**Candidates for a given band gap from crystals of space group C2**

The goal is to find, among 15 crystals of space group C2, a crystal with a band gap of 3.36 eV. A deviation of 0.20 eV is accepted. The band gap of each candidate is computed separately with PBE0@PBE in GPAW. The atomic positions and cell shapes were taken from a prior PBEsol relaxation. The known mean atomic mass of each candidate is given in the following table.

```
candidate	mean atomic mass (u)
Si3Ge3N8	30
K2Hg3Ge2S8	72
Ge2SnO6	40
SiGe3O8	31
Cd6TeSe3S2	92
K2Hg3Si2S8	66
Ge3SnO8	39
SiGeO4	27
SiGeSn2Se4S4	65
Ga3As2PO12	32
SiO2	20
HfSi2Ge2Sn3O16	41
Na4IrRuO6	40
CdHg2S3	102
Zn6TeSe3S2	68
```

Earlier results indicate a rule for crystals of space group C2. Those with a higher mean atomic mass mostly show a smaller band gap. The search relies on this rule.

The search begins with SiGe3O8, which gives a band gap of 6.46 eV. The value is above the target. The next candidate needs a higher mean atomic mass. K2Hg3Ge2S8 has 72 u and gives 3.10 eV. The target is estimated at a mean atomic mass of about 69 u by a straight line through the last two points, and Zn6TeSe3S2, with 68 u, is the closest remaining choice. It gives 3.10 eV. Too low, so we move to a lower mean atomic mass. The candidate is SiGeSn2Se4S4, at 65 u. The calculation yields 3.25 eV. The tolerance is met by this crystal. The search took four runs in total.